Calculations with mBEEF in VASP are used to find the strain along [110] under uniaxial stress for which AlNi (CsCl type) attains a uniaxial stress of 3.2 GPa, to within 0.6 GPa. The settings considered here are restricted to -2, -1, +1 and +2 %.

An initial run is made at +2 % and results in 5.8 GPa. It is known that more stretching needs more tensile stress. With the current value too high, the calculation was therefore repeated at +1 %, which yielded 3.0 GPa. This lies within the tolerance, and the search was concluded after two runs. Exactly 3.2 GPa is estimated, by interpolation between the runs, to lie at about +1.07 %.